### Crystals that contain lithium screened by band gap

Aim: to find which of 10 crystals that contain lithium has a band gap of 2.0 eV, within 0.2 eV. The band gap is calculated with RPBE+D3 in GPAW, one candidate at a time. The structures used here come from an earlier relaxation carried out with PBE.

The candidates with their known mean atomic mass are as follows.

| candidate | structure | mean atomic mass (u) |
|---|---|---|
| LiHF2 | R-3m | 11 |
| RbLiBi2O4 | C2 | 72 |
| NaLiCO3 | C2/m | 15 |
| Na3LiC2O6 | Cm | 16 |
| Li2PbPN | P4/mmm | 53 |
| LiMg6GaO8 | P4/mmm | 22 |
| Li2CO3 | C2/m | 12 |
| LiZnN | half-Heusler | 29 |
| NaLi3C2O6 | C2/m | 14 |
| Li2AgF3 | C2/m | 30 |

Earlier work on crystals that contain lithium shows that a higher mean atomic mass is mostly found together with a smaller band gap, and this is used to direct the search. The calculation of Li2CO3, as first candidate, yields 4.6 eV. Too high. Moving to a higher mean atomic mass, the search takes LiZnN, whose mean atomic mass is 29 u, and obtains 0.5 eV. Linear estimate from the last two results: a mean atomic mass of about 23 u. The closest candidate left is LiMg6GaO8, at 22 u, which gives 2.5 eV. Search concluded without a match. On the results so far and the selection rule, the sought crystal should have a mean atomic mass between 22 u and 29 u, yet none of the remaining candidates falls within that interval. The closest value obtained was that of LiMg6GaO8, at 2.5 eV.